## The density of MgZnO2 (P-6m2) as a function of pressure

The aim here is to find the pressure that gives MgZnO2 (P-6m2) a density of 4.684 g/cm³, within 0.006 g/cm³. I ran the calculations with LDA in CP2K 2026.2. Runs can be done at 0, 1.5, 3 and 4.5 GPa and at no other setting.

The first run, at 0 GPa, gave 4.594 g/cm³. The current value is too low. Pressure raises the density, so I chose 3 GPa as the next setting. It gave 4.682 g/cm³. Since this lies within the tolerance, no further runs were needed. The search took two runs in total.